A value of the strain along [111] under uniaxial stress is sought for which MnAl (CsCl type) has a uniaxial stress of -1.87 GPa, within 0.40 GPa. The uniaxial stress is calculated with WC using Quantum ESPRESSO. Only the settings -1.5, -0.75, +0.75 and +1.5 % can be used for runs.

Starting at +0.75 %, the calculation yields 1.96 GPa. A value that is too high has been obtained up to this point. Given that more stretching needs more tensile stress, the next run is made at -1.5 %. The result is -4.22 GPa. On a straight line through the last two results the target lies near -0.64 %. This is approximated by -0.75 %, which gives -2.06 GPa. With this result inside the tolerance, the search is complete after three runs.